**Finding the biaxial strain in the (010) plane that gives Si2GeSn3N8 (Pm) the wanted strain normal to the plane**

Using PET-OMat-S+D3(BJ) in UPET 0.3.1, we looked for the biaxial strain in the (010) plane at which the strain normal to the plane of Si2GeSn3N8 (Pm) comes to -0.543 %, allowing a deviation of 0.060 %. Calculations are available only at -1.5, -0.75, +0.75 and +1.5 %, so the answer is limited to these settings.

Starting at -0.75 %, we obtain 0.283 %.
Given that a crystal that is stretched in a plane usually gets thinner across it, a value that is too high points toward +1.5 %, and the run there gave -0.525 %.
This lies within the tolerance around the target of -0.543 %, so the search ends after two runs.